**Finding a crystal with a set formation energy among crystals that contain mercury**

Among 11 crystals that contain mercury, we look for one with a formation energy of -0.67 eV/atom, to within 0.02 eV/atom. Calculations use r2SCAN+D3(BJ) in VASP, one candidate per run.

We start from the mean nearest-neighbour distance of each candidate, known from earlier calculations:

| candidate | structure | mean nearest-neighbour distance (Å) |
|---|---|---|
| GaHgSeS | P-6m2 | 2.45 |
| HgO | rock salt | 2.43 |
| HgS | P6_3mc | 2.56 |
| Hg2TeO4 | P2/c | 1.96 |
| Hg2SO4 | P2/c | 1.69 |
| GaHgSeS | R3m | 2.49 |
| Hg2TeO3 | Pma2 | 1.99 |
| ZnHgSe2 | C2/m | 2.56 |
| HgSnTeSe | P-6m2 | 2.78 |
| ZnHgSe2 | R3m | 2.50 |
| Hg4Se3S | P-1 | 2.46 |

Earlier results for crystals that contain mercury point to a trend. A larger mean nearest-neighbour distance mostly comes with a higher formation energy, so we pick candidates accordingly.

Candidate one: ZnHgSe2 (R3m). Result: -0.49 eV/atom.

That result is too high, so a crystal with a smaller mean nearest-neighbour distance comes next: HgO, whose mean nearest-neighbour distance is 2.43 Å. It gives -0.28 eV/atom.

With HgO, the value moved the wrong way despite the guide, which shows that the mean nearest-neighbour distance does not decide everything. We carry on. Since the result is too high, the next candidate has a smaller mean nearest-neighbour distance. Hg2TeO4, with 1.96 Å, gives -0.66 eV/atom.

The result is close enough to -0.67 eV/atom, so we have found the crystal we were after.